# Finding the pressure that gives WMoP2Cl2 (P-6m2) a set mean nearest-neighbour distance

This section looks at the mean nearest-neighbour distance of WMoP2Cl2 (P-6m2). We look for the pressure where it equals 2.4836 Å, within 0.0010 Å. All runs use PBE+D3(BJ) in VASP. Only the following settings are possible for the runs: 0, 1.5, 3 and 6 GPa.

The first run is at 0 GPa. It gives 2.4957 Å. The value so far is too high. We know that pressure usually brings the atoms closer together. So the next run used 3 GPa. It gave 2.4836 Å. So the target of 2.4836 Å is met within the tolerance. It took two runs.